**Search over thickness of a film with (110) faces for the target electron affinity of SrCaPCl (P4/mmm)**

Objective: find the thickness of a film with (110) faces at which the electron affinity of SrCaPCl (P4/mmm) reaches 2.44 eV, within 0.01 eV. Method: rSCAN calculations in VASP. Structural relaxation was done separately, with r2SCAN, prior to these calculations. Runs are available only at the following settings: 6.1, 9.1, 12.1 and 15.2 Å.

The search starts at 12.1 Å, which gives 2.54 eV. Since the result exceeds the target and a single point gives no direction, a probe at 15.2 Å follows. It returns 2.57 eV.

The step increased the deviation. Going the other way, to 9.1 Å, gives 2.43 eV. The target of 2.44 eV is met within tolerance, and the search stops here.